For SiGe (zinc blende), the biaxial strain in the (001) plane is to be found at which the band gap comes to 0.58 eV ± 0.02 eV. Each setting is calculated with PBE in VASP. The possible settings for a run are limited to -2.4, -1.6, -0.8 and 0 %, so the answer has to be found among these values.

We begin at 0 %, which yields 0.61 eV. The value obtained at the extreme setting used first is too high. This leaves only the settings on one side to be examined, beginning with −1.6 %, for which the calculation gives 0.43 eV. With the target between the values at −1.6 % and 0 %, the next setting is −0.8 %, which lies between them. The result is 0.53 eV. Settings −0.8 % and 0 % are adjacent, and their results enclose the target of 0.58 eV. Both miss it by more than the tolerance. The best available choice is 0 %, which gives 0.61 eV. A straight line between the two points crosses the target near −0.30 %.